Search over biaxial strain in the (0001) plane for a chosen density of TeO3 (R-3c)

Goal: a density of 6.641 g/cm³ for TeO3 (R-3c), within 0.020 g/cm³, by adjusting the biaxial strain in the (0001) plane. All runs use PBEsol in VASP 6.6.1. Runs are possible at -4.5, -3, -1.5 and 0 %, and at no settings outside this list.

I start at 0 %, which gives 6.237 g/cm³.

At this point the result was too low. It is known that stretching a crystal usually lowers its density, so the next run used -3 % and gave 6.502 g/cm³.

A linear estimate from the last two runs puts the target near -4.6 %, so I run at -4.5 %, the closest setting available. It gives 6.642 g/cm³.

The value is within the tolerance, which completes the search in three runs.